We calculate the mean nearest-neighbour distance of 14 crystals of space group P-3m1 that contain platinum one by one with PET-MAD-S 1.6 in UPET 0.3.1 until one reaches 2.715 Å within 0.020 Å.

The mean atomic mass of each candidate is already known and appears in the following table.

```
candidate  mean atomic mass (u)
Cs4PdPtC4                 88.12
Cu9Au2Pt                  96.74
In3Pt2                   146.92
Rb2PtF6                   53.33
Cu2Pt                    107.39
Na2PtSi2                  59.45
K2PtF6                    43.03
Al6CuPt2                  68.40
PtSb2                    146.20
ZnPtSn2                  124.47
Cs2PtF6                   63.88
Na2PtF6                   39.45
Ag2PtF6                   58.31
AlCu2Pt                   87.29
```

For crystals of space group P-3m1 that contain platinum, earlier results link a higher mean atomic mass to a mostly larger mean nearest-neighbour distance, and the search relies on this link.

The first candidate is ZnPtSn2, and its mean nearest-neighbour distance comes out as 2.667 Å. The value falls short of the target, so we move to PtSb2, whose mean atomic mass of 146.20 u is higher. It gives 2.700 Å. This crystal is the one the search looks for, so it ends here.